Finding a target minimum direct gap within crystals of four elements

The search covers 9 crystals of four elements. Goal: a minimum direct gap of 1.0 eV, within 0.1 eV. Each candidate is run separately with r2SCAN in VASP.

Earlier calculations give the mean nearest-neighbour distance of each candidate:

```
candidate           mean nearest-neighbour distance (Å)
AlGa2As2P (I-4m2)                                2.4145
MgSn2Se2S (P-3m1)                                2.8425
NaLaHf2O6 (P4/mmm)                               2.1925
AlIn2AsP2 (Cm)                                   2.4484
Sr2TiPbO6 (Fm-3m)                                2.1503
K3TaNb2O9 (Amm2)                                 2.0885
MgZnTeSe (P3m1)                                  2.5824
MgSnTeSe (P3m1)                                  2.7313
Sr3HfGeO7 (I4mm)                                 2.1010
```

Earlier results for crystals of four elements show that a larger mean nearest-neighbour distance mostly goes with a smaller minimum direct gap. This guides the choice.

1. A first run on K3TaNb2O9 returns a minimum direct gap of 2.8 eV.
2. Too high. A crystal with a larger mean nearest-neighbour distance comes next: AlIn2AsP2, at 2.4484 Å. It gives 1.4 eV.
3. Linear estimate from the last two results: a mean nearest-neighbour distance near 2.5512 Å. Of the remaining candidates, MgZnTeSe, at 2.5824 Å, comes nearest. Result: 1.0 eV.

That matches 1.0 eV within the tolerance, so this is the crystal.